Which biaxial strain in the (0001) plane brings the volume per atom of GaP (wurtzite) to a set value?

Which biaxial strain in the (0001) plane gives GaP (wurtzite) a volume per atom of 20.1 Å³, to within 0.1 Å³? Runs with LDA in SIESTA settle the question. Only the settings -1.5, -0.75, 0, +0.75 and +1.5 % are available for runs.

You start at 0 % and obtain 19.9 Å³. The current value is too low. From physics we know that stretching a crystal usually gives it more volume, so +1.5 % is the sensible next choice. It yields 20.4 Å³. A straight line through the last two runs reaches the target at about +0.60 %. The nearest available setting is +0.75 %, which gives 20.1 Å³. With this result the search is complete.